We search for the pressure that sets the volume per atom of Ca3NiReSe7 (I4mm) to 21.3 Å³ within 0.1 Å³. Each run uses PET-OMAD-S in UPET. Calculations are available only at 0, 1.5, 3 and 4.5 GPa.

We start at 0 GPa. This gives 22.6 Å³. The current result is too high. It is known that pressure lowers the volume per atom. This points to 1.5 GPa, which yields 21.9 Å³. A linear estimate from the last two runs points to about 2.8 GPa. We run the closest available setting, 3 GPa. This yields 21.3 Å³. The target, 21.3 Å³, is thus met within the tolerance. In total the search took three runs.